We searched for the pressure that gave CoAgPtRu (Pmmm) a lattice parameter a of 3.723 Å, within 0.001 Å. The calculations used PBEsol in VASP. The answer had to come from runs at 0, 1.5, 3 and 4.5 GPa. Those were the only settings allowed.

A first run at 0 GPa came out at 3.732 Å. So far the result was too high. It is known that pressure usually shortens the lattice parameters. That pointed to 3 GPa as the next setting. The run gave 3.723 Å. The result was close enough to the target of 3.723 Å. The search ended after two runs.